Target: a lattice parameter c of 16.35 Å for Ba4Zr3TiO12 (P4/mmm), within 0.01 Å. Setting: pressure. Method: PBEsol in VASP. Calculations are available only at 0, 2, 4, 6 and 8 GPa.

The first run, at 0 GPa, gives 16.48 Å.

The value so far is too high. Since pressure usually shortens the lattice parameters, the next run uses 4 GPa. It gives 16.35 Å. This is within the tolerance of the target, so the search stops.